Calculations with PBEsol in the unnamed plane-wave code, one candidate at a time, are to find which of 10 crystals of two elements has an effective hole mass of 1.270 mₑ within 0.050 mₑ.

For each candidate the minimum direct gap is known from earlier calculations and appears in the following table.

```
candidate	minimum direct gap (eV)
Mg3As2 (Pn-3m)	0.7
Y2O3 (P-3m1)	4.6
CdSe (zinc blende)	0.5
GaP (wurtzite)	1.3
Al2S3 (Cc)	2.8
GaP (R-3m)	1.1
Ta2O5 (Cmmm)	2.8
BSb (zinc blende)	2.7
ZnSe (zinc blende)	1.2
Li2O (antifluorite)	5.3
```

In crystals of two elements, as earlier results show, the effective hole mass mostly rises with the minimum direct gap, being larger where the minimum direct gap is larger, and the choice follows this. First, Mg3As2 is calculated, giving 0.492 mₑ. The result is too low, which points to a larger minimum direct gap. The next candidate is therefore BSb, with a minimum direct gap of 2.7 eV, and it gives 0.206 mₑ. The rule of thumb fails for BSb, whose result moved away from the target, so more than the minimum direct gap is at work. The search goes on. Since the result is too low, Li2O is taken next, with its larger minimum direct gap of 5.3 eV. It gives 1.281 mₑ. The result meets the target of 1.270 mₑ within the tolerance, so this is the crystal sought.